We want the lattice parameter a of CoRu7 (Im-3m) to equal 6.0240 Å, within 0.0040 Å. The setting we vary is the pressure. Each run is a PET-OMat-S calculation in UPET 0.3.1. Only the following settings can be chosen for a run: 0, 2.5, 5, 7.5 and 10 GPa.

We begin at 0 GPa. The first run gives 6.0653 Å.

The current value is too high. Here the physics helps, since pressure usually shortens the lattice parameters. The next setting is therefore 2.5 GPa. It gives 6.0435 Å.

Let us use a straight line through the last two results. It suggests about 4.7 GPa. The closest setting we can run is 5 GPa. The result there is 6.0230 Å.

That is what we wanted. The target of 6.0240 Å is reached within the tolerance, and the search ends after three runs.